Matching a wanted band gap within crystals that contain magnesium

Among 13 crystals that contain magnesium, one with a band gap of 6.024 eV, within 0.200 eV, is sought. Calculations use PBE0@PBE in GPAW, for one candidate at a time. The geometries come from an earlier relaxation with PBEsol. The table below gives the known mean atomic mass of each candidate.

| candidate | structure | mean atomic mass (u) |
|---|---|---|
| Mg2ZnO3 | I4/mmm | 27.00 |
| MgZnO2 | F-43m | 30.42 |
| Mg4Cd4TeSe3S4 | Imm2 | 64.98 |
| MgZnO2 | P4/mmm | 30.42 |
| Mg2ZnCdO4 | P-4m2 | 36.30 |
| Mg2Zn3CdSe6 | P3m1 | 69.25 |
| MgZnAl4O8 | F-43m | 23.26 |
| Mg3Se2S | Imm2 | 43.82 |
| Cs2Mg2I3Br3 | P-6m2 | 93.48 |
| MgGeAs2 | Pna2_1 | 61.69 |
| Mg3CdF8 | Cmmm | 28.11 |
| MgZnHgTe3 | Imm2 | 112.18 |
| MgO | zinc blende | 20.15 |

Earlier results for crystals that contain magnesium show that those with a higher mean atomic mass mostly have a smaller band gap. This guides the choice of candidate.

For MgZnO2 (P4/mmm), the first candidate, the band gap is 4.224 eV. This lies below the target. We therefore try MgO, whose mean atomic mass is lower, at 20.15 u. Its result is 5.929 eV. This meets the target of 6.024 eV, so the search ends here.